**Which strain along [0001] under uniaxial stress gives Cu6Hg3As4S12 (R3) the wanted band gap**

The question for Cu6Hg3As4S12 (R3) is which strain along [0001] under uniaxial stress gives a band gap of 0.335 eV within 0.005 eV. Runs with LDA in CP2K settle it. All crystals entered the calculations in structures previously relaxed with PBEsol. Calculations can be done at -1.5, 0, +1.5 and +3 % only, which sets the resolution of the answer.

Starting from -1.5 %, the calculation returns 0.346 eV.

Run one was made at the edge of the available settings. Its value was too high, which leaves settings on one side only. Setting 0 % comes next and gives 0.322 eV.

No setting meets the tolerance. The target of 0.335 eV lies between the results for -1.5 % and 0 %, which are neighbouring settings, but neither is close enough. The nearer one is -1.5 %, with 0.346 eV. A straight line between the two results reaches the target at about -0.8 %.